Among 11 films with (10-11) faces, the search looks for a surface energy of 1.5 J/m², within 0.1 J/m². Each candidate is calculated in turn with PET-OMat-S in UPET 0.3.1.

The mean nearest-neighbour distance of each candidate, known from earlier calculations:

```
candidate        crystal structure    film  mean nearest-neighbour distance (Å)
Fe3Re(10-11)              P6_3/mmc   8.8 Å                               2.4297
B6P(10-11)                    R-3m   9.5 Å                               1.7564
K3P(10-11)                P6_3/mmc   8.9 Å                               3.3253
BaCd2As2(10-11)              P-3m1  10.6 Å                               2.8421
CdTiO3(10-11)                  R-3  17.3 Å                               1.9440
Co6MoSi6(10-11)             P6/mmm  11.0 Å                               2.3267
AgAu4(10-11)                  R-3m  10.1 Å                               2.8589
Rh(10-11)                      hcp   8.2 Å                               2.6586
Pt3Te4(10-11)                 R-3m   6.9 Å                               2.6230
Ni2Cu3(10-11)                 R-3m   6.4 Å                               2.4404
AlGaFe3(10-11)                R-3m   8.3 Å                               2.4426
```

Earlier results for films with (10-11) faces show that those with a larger mean nearest-neighbour distance mostly have a lower surface energy. This guides the choice here. The search starts with BaCd2As2(10-11), which gives 0.3 J/m². Too low, so next is Co6MoSi6(10-11), with its smaller mean nearest-neighbour distance (2.3267 Å). It comes out at 2.0 J/m². On a straight line through the last two points, the target lies near a mean nearest-neighbour distance of 2.4783 Å. AlGaFe3(10-11) (2.4426 Å) is nearest and yields 1.7 J/m². The result exceeds the target, so the search moves to a larger mean nearest-neighbour distance: Pt3Te4(10-11) (2.6230 Å) yields 0.5 J/m². No match found. The expected mean nearest-neighbour distance runs from 2.4426 Å to 2.6230 Å, based on the results so far and the search rule. No untried candidate lies in this interval. The nearest result was that of AlGaFe3(10-11), at 1.7 J/m².